The task is to find, among 13 crystals of space group Cmmm, one with a Debye temperature of 175 K within 7 K. Candidates are calculated one after another using PET-OMat-S in UPET.

The following table gives the mean nearest-neighbour distance for each candidate, as found in earlier calculations.

```
candidate    mean nearest-neighbour distance (Å)
ZrW                                        2.883
TaNbAl10Pt4                                2.630
Ti2Al6CuPt3                                2.710
YFe2ReSi2                                  2.498
Al3Rh5                                     2.581
HfVCo4Si4                                  2.342
GeTeO4                                     1.984
CdCo6Hg2Si3                                2.462
Fe2NiPt                                    2.598
CoNi4PdSi12                                2.345
ZrHfCo4Si4                                 2.369
V8N5                                       2.011
TaMoO4                                     2.020
```

To guide the choice, we rely on earlier results for crystals of space group Cmmm: where the mean nearest-neighbour distance is larger, the Debye temperature is mostly lower. The search begins with CoNi4PdSi12, for which the result is 405 K. The result is above the target, so we move to a crystal with a larger mean nearest-neighbour distance. We choose Ti2Al6CuPt3 (2.710 Å), which gives 337 K. To bring the value down, we pick a crystal with a larger mean nearest-neighbour distance: ZrW, at 2.883 Å. This gives 178 K. That matches the target of 175 K within the tolerance, and the search is complete after three runs.